## Selecting among crystals of space group P31c by their maximum zone-centre phonon frequency without LO shift

Which of 9 crystals of space group P31c has a maximum zone-centre phonon frequency without LO shift of 413.78 cm⁻¹, within 20.00 cm⁻¹? The maximum zone-centre phonon frequency without LO shift was calculated for one candidate at a time with PBEsol in the unnamed code. For each candidate, the volume per atom has already been calculated. These values are collected below.

```
candidate  volume per atom (Å³)
Sn3N4                     16.90
Si3As4                    22.68
Si3Sb4                    28.60
Ge3N4                     12.47
Ge3As4                    24.32
Si3P4                     19.88
Ge3Sb4                    30.29
Ge3P4                     21.27
Si3N4                     10.52
```

In earlier results for crystals of space group P31c, crystals with a larger volume per atom have mostly shown a lower maximum zone-centre phonon frequency without LO shift. This observation is used to choose among the candidates. The search begins with Ge3N4, which gives 875.61 cm⁻¹. The next candidate is Si3As4, selected for its larger volume per atom of 22.68 Å³, since the previous value was too high. Its result is 416.73 cm⁻¹. Si3As4 meets the target with 416.73 cm⁻¹.